Task for SiGe (I-4m2): tune the biaxial strain in the (001) plane until the density hits 3.96 g/cm³, within 0.01 g/cm³. All runs use Tersoff in LAMMPS 22 Jul 2025. The setup allows runs at -2.4, -1.6, -0.8 and 0 % and at no other settings.

At 0 % the calculation returns 3.93 g/cm³. The value so far is too low. Since stretching a crystal usually lowers its density, the next run moves to -0.8 %, which gives 3.97 g/cm³. The result falls within the tolerance, and the search ends. An interpolation between the runs puts an exact 3.96 g/cm³ near -0.600 %.